Determination of the pressure at which TiNb (R-3m) attains a target volume per atom

Target: a volume per atom of 16.9 Å³ (tolerance 0.1 Å³) for TiNb (R-3m), adjusted through the pressure. Method: PET-OMat-S, UPET. The computed settings are restricted to 0, 2.5, 5 and 10 GPa.

A first run was made at 0 GPa. It gives 18.1 Å³. The result is too high. The side of the next step is fixed by the fact that pressure lowers the volume per atom, and the run at 5 GPa gave 17.5 Å³. A straight line through the last two runs reaches the target at about 10.0 GPa. The nearest available setting is 10 GPa, which gives 16.9 Å³. This value lies within the tolerance of the target, and the search stops here.